The question here is the share of In replaced by Ga at which AlIn4As3P2 (Cm) attains a band gap of 2.1 eV, within 0.1 eV, and it is answered by calculations with PBE0 in VASP 6.6.1. Prior to the calculations, r2SCAN was used to relax the crystal structures. Runs could be performed at 0, 25, 50, 75 and 100 % and at no other settings.

At 0 %, the first run yields 1.8 eV. With the first run placed at the extreme end of the range and its result too low, the search could only move in one direction. 25 % was therefore tried next, giving 1.9 eV. By a linear estimate from the last two runs, the target lies at about 75 %. At 75 %, the nearest setting available, the value is 2.5 eV. The last two runs, joined by a straight line, point to about 42 %. The closest available setting, 50 %, gives 2.1 eV. That result is within the tolerance, and no further runs were needed.